Selection of a crystal with a given defect formation energy from point defects in crystals that contain nitrogen

Target: defect formation energy of 6.6 eV, tolerance 0.3 eV. Candidates: 12 point defects in crystals that contain nitrogen. Method: SevenNet-0. Program: SevenNet. Calculations are made one candidate at a time. The candidates and their outward shift of the neighbours, as obtained in earlier calculations:

<table>
<tr><th>candidate</th><th>crystal structure</th><th>defect</th><th>mean outward shift of neighbours (Å)</th></tr>
<tr><td>Sc4GaInN6</td><td>C2/m</td><td>Sc vacancy (site 2 of 2), cell of 23 atoms</td><td>0.114</td></tr>
<tr><td>TaWN2</td><td>P-6m2</td><td>W-on-Ta antisite, −1.2% biaxial strain in the (0001) plane, cell of 36 atoms</td><td>0.029</td></tr>
<tr><td>Al3Ga2InN6</td><td>P3m1</td><td>Ga vacancy (site 1 of 2), cell of 35 atoms</td><td>0.225</td></tr>
<tr><td>Sc8Al2GaInN12</td><td>P-1</td><td>N vacancy (site 1 of 6), cell of 23 atoms</td><td>0.063</td></tr>
<tr><td>AlN</td><td>zinc blende</td><td>Al-on-N antisite, cell of 32 atoms</td><td>0.438</td></tr>
<tr><td>Ge3N4</td><td>P31c</td><td>N vacancy (site 1 of 4), cell of 27 atoms</td><td>−0.153</td></tr>
<tr><td>ScAlN2</td><td>R-3m</td><td>Sc vacancy, cell of 27 atoms</td><td>0.111</td></tr>
<tr><td>YScAlN3</td><td>P3m1</td><td>Y-on-Sc antisite, cell of 24 atoms</td><td>0.066</td></tr>
<tr><td>TaMoN2</td><td>P-3m1</td><td>Ta vacancy, cell of 35 atoms</td><td>0.037</td></tr>
<tr><td>GaAl3N4</td><td>P3m1</td><td>Ga-on-Al antisite (site 1 of 3), cell of 32 atoms</td><td>0.051</td></tr>
<tr><td>MgSiN2</td><td>P3m1</td><td>Mg vacancy, cell of 35 atoms</td><td>0.013</td></tr>
<tr><td>NaScNCl</td><td>R3m</td><td>N vacancy, cell of 51 atoms</td><td>0.299</td></tr>
</table>

The choice is guided by earlier results for point defects in crystals that contain nitrogen: in these, the defect formation energy is mostly higher where the outward shift of the neighbours is larger.

For the Ta vacancy in TaMoN2, the first crystal calculated, the defect formation energy comes out as 0.9 eV.

Since the value falls short of the target, the search moves to a larger outward shift of the neighbours. The N vacancy in NaScNCl, at 0.299 Å, gives 3.7 eV.

Below target. Selecting a larger outward shift of the neighbours: the Al-on-N antisite in AlN, outward shift of the neighbours 0.438 Å, result 7.2 eV.

The search ends here without a candidate. According to the rule that guided it and the values computed so far, the wanted crystal would have an outward shift of the neighbours from 0.299 Å to 0.438 Å, and none of the candidates not yet computed lies in that interval. Of the crystals computed, the Al-on-N antisite in AlN came closest, at 7.2 eV.